### Choosing the biaxial strain in the (0001) plane for MgSiAs2 (R-3m) to reach a set Fermi velocity

This search looks for the biaxial strain in the (0001) plane that brings the Fermi velocity of MgSiAs2 (R-3m) to 5.9 ×10⁵ m/s, with a tolerance of 0.1 ×10⁵ m/s, using WC calculations run in FLEUR MaX-R8.1. The geometries were taken from an earlier relaxation with PBEsol. We were able to run the calculations at 0, +1, +2 and +3 %, and at no other settings.

The first run, at 0 %, gives 6.6 ×10⁵ m/s. The starting setting was at one end of the range, and the value it produced is too high. This leaves only settings on one side to try. We therefore continue with +2 %, which yields 5.9 ×10⁵ m/s. This lies within the tolerance, which completes the search.